This search looks for the biaxial strain in the (0001) plane at which Sb2TeSeS (R3m) has a density of 5.821 g/cm³, within 0.006 g/cm³. Each run uses PET-MAD-S 1.6+D3(BJ) in UPET. Runs are available only at -2.25, -1.5, -0.75 and 0 %.

Run one is at 0 % and gives 5.747 g/cm³. The last result was too low. The next setting was chosen on the side indicated by a known effect. That effect is that stretching a crystal usually lowers its density. With -0.75 %, the value is 5.777 g/cm³. From a straight line through the last two runs, the target lies at about -1.85 %. At -1.5 %, the nearest setting, the result is 5.822 g/cm³. This value lies close enough to the target of 5.821 g/cm³. The search is complete.